Goal: a band gap of 1.25 eV, within 0.10 eV, among 9 crystals of space group Cm. Candidates are calculated singly with mBJ in VASP. Before these calculations, all structures were relaxed with a different method, PBEsol. For all candidates, the mean atomic mass is known in advance:

| candidate | mean atomic mass (u) |
|---|---|
| CdZnS2 | 60 |
| MgZn3Se2S2 | 55 |
| Al3As2P | 44 |
| Al3Ga2InN6 | 35 |
| InPN2O | 38 |
| Sc2GaIn3N6 | 49 |
| MgHg3Se2S2 | 106 |
| MgCd3Se2S2 | 73 |
| SnPbTeS | 121 |

Guide for the search: in earlier results for crystals of space group Cm, a higher mean atomic mass mostly came with a smaller band gap.

The calculation for SnPbTeS, the first candidate, gives 0.19 eV. This is too low, so the next candidate has a lower mean atomic mass: MgHg3Se2S2, at 106 u. It gives 0.99 eV. The value falls short of the target. A crystal with a lower mean atomic mass is next, MgCd3Se2S2 with 73 u, and it gives 2.58 eV. The search ends without a match. From the results so far and the rule that guided the search, the wanted crystal should have a mean atomic mass between 73 u and 106 u. None of the untried candidates falls in that range. The closest result is that of MgHg3Se2S2, with 0.99 eV.